**On the share of Al replaced by Zn required for a prescribed mean nearest-neighbour distance of Al (hcp)**

The aim is to identify the share of Al replaced by Zn for which Al (hcp) exhibits a mean nearest-neighbour distance of 2.79 Å within 0.01 Å. The calculations employ SevenNet-0 as implemented in SevenNet. Calculations could be carried out only at 0, 25, 50 and 75 %.

An initial calculation at 0 % yields 2.85 Å. A result that is too high at the outermost setting leaves only one direction open. The subsequent run therefore used 50 %, for which the value was 2.75 Å.

A linear estimate from the last two runs gives about 30 %. The nearest setting that can be used is 25 %, yielding 2.79 Å. This value lies within the tolerance, and the search therefore ends after three runs.